The search covers 14 films with (11-20) faces that contain germanium. Target: an ionisation energy of 4.773 eV, within 0.020 eV. Each candidate is calculated in turn, with PBE in SIESTA 5.4.2. Structure relaxation used a different method: PBEsol.

The table lists the band gap for each candidate. The values come from earlier calculations.

```
candidate,crystal structure,film,band gap (eV)
Ge3Pb(11-20),P3m1,4.2 Å,0.5
Si2GeC(11-20),P3m1,8.6 Å,0.0
Si3GeSnC3(11-20),R3m,6.7 Å,0.2
Si3Ge(11-20),R3m,"5.8 Å, H-capped",1.5
Si2Ge3Sn(11-20),P3m1,"4.1 Å, H-capped",2.1
Ge2Sn3C(11-20),P3m1,4.1 Å,0.4
SiGe(11-20),R-3m,"3.9 Å, H-capped",2.2
Si2GeSnC2(11-20),P3m1,5.2 Å,0.0
SiGeSn(11-20),P3m1,"8.3 Å, H-capped",1.1
GeSn(11-20),P3m1,"4.3 Å, H-capped",1.7
GeTe(11-20),R3m,12.5 Å,0.6
Si2GeSn(11-20),R3m,"6.1 Å, H-capped",1.5
SiGe2Sn(11-20),R3m,"6.2 Å, H-capped",1.4
Si3Ge2C(11-20),P3m1,3.6 Å,0.5
```

Earlier results cover films with (11-20) faces that contain germanium. In these, the ionisation energy is mostly higher where the band gap is larger. The search uses this as a guide.

Candidate one is Si2GeC(11-20). Result: 4.467 eV. Too low. SiGeSn(11-20), with a larger band gap of 1.1 eV, comes next. It yields 4.512 eV. This undershoots. The search turns to Si2Ge3Sn(11-20), whose band gap is larger at 2.1 eV. The result is 4.907 eV. A straight line through the last two results puts the target at a band gap of about 1.8 eV. Of the remaining candidates, GeSn(11-20) comes nearest, at 1.7 eV. It gives 4.892 eV. The result exceeds the target. So the search moves to a smaller band gap, picking SiGe2Sn(11-20) (1.4 eV). The result is 4.613 eV. The value lies below the target. A candidate with a larger band gap is needed. Si3Ge(11-20), at 1.5 eV, gives 4.783 eV. The result matches 4.773 eV. This crystal is the answer.